**Searching crystals of space group P4/mmm for a target formation energy**

Among 16 crystals of space group P4/mmm, the crystal with a formation energy of -1.8234 eV/atom, within 0.1000 eV/atom, was searched for by calculating candidates individually with PBE in VASP 6.6.1. Prior calculations have established the mean nearest-neighbour distance of all the candidates, and we summarise them as follows.

<table>
<tr><th>candidate</th><th>mean nearest-neighbour distance (Å)</th></tr>
<tr><td>Mn3Fe4Pt</td><td>2.463</td></tr>
<tr><td>ScMn2CuS4</td><td>2.348</td></tr>
<tr><td>RbCd4As3</td><td>2.901</td></tr>
<tr><td>BaTi2PbO6</td><td>2.164</td></tr>
<tr><td>CaLiMg2</td><td>3.131</td></tr>
<tr><td>Li2ZnSeO</td><td>2.163</td></tr>
<tr><td>Rb2ScTa2O8</td><td>2.267</td></tr>
<tr><td>CoNiGe4</td><td>2.463</td></tr>
<tr><td>LaTiSeO2</td><td>2.295</td></tr>
<tr><td>NbGaSn2O6</td><td>2.121</td></tr>
<tr><td>Cu4As2S</td><td>2.461</td></tr>
<tr><td>Lu2Ga8Co</td><td>2.738</td></tr>
<tr><td>Mn2NiAu</td><td>2.613</td></tr>
<tr><td>CsCd4As3</td><td>2.912</td></tr>
<tr><td>Sr2TaRuO6</td><td>2.134</td></tr>
<tr><td>NbRh</td><td>2.800</td></tr>
</table>

Among crystals of space group P4/mmm, earlier results show that a larger mean nearest-neighbour distance generally goes with a higher formation energy. This trend guided the choice of candidates.

For the first candidate, RbCd4As3, the calculation gave -0.2377 eV/atom. With the result above the target, the search moved to Cu4As2S, whose mean nearest-neighbour distance is smaller at 2.461 Å, and obtained 0.2246 eV/atom. The calculation for Cu4As2S moved the result in the wrong direction, showing that other factors besides the mean nearest-neighbour distance play a part. The search went on. Since the value was too high, NbGaSn2O6 was calculated next, its mean nearest-neighbour distance of 2.121 Å being smaller. The result was -1.7670 eV/atom. This crystal thus satisfies the target of -1.8234 eV/atom and concludes the search.